For MgO (rock salt), we look for the biaxial strain in the (001) plane that gives a density of 3.430 g/cm³ within 0.007 g/cm³. Each run is a calculation with PET-OMat-S in UPET. Calculations can be carried out only at the following settings: -1.6, -0.8, 0, +0.8 and +1.6 %.

The first run, at 0 %, gives 3.471 g/cm³.

The value obtained so far is too high. Since stretching a crystal usually lowers its density, the next run uses +1.6 %, which gives 3.398 g/cm³.

A straight line through the last two runs reaches the target at about +0.90 %. The nearest available setting is +0.8 %, which gives 3.434 g/cm³.

Since this is within the tolerance, the search is complete.